The band gap of SrSe (rock salt) should come to 1.97 eV, within 0.01 eV. The question is which shear strain between [001] and [110] achieves this, and PBEsol calculations in FLEUR settle it. The atomic positions and cells come from an earlier relaxation with LDA. The calculations could be run only at 0, +1.2, +2.4 and +3.6 %.

The first run, at +1.2 %, gives 1.94 eV.

This falls short of the target. With only one run, the right direction is unknown. A second run at +2.4 % gives 1.91 eV.

A linear estimate from the last two runs puts the target near 0.0 %. We run at 0 %, the nearest setting. The result is 1.97 eV.

It lies within the tolerance of the target. No further run is needed.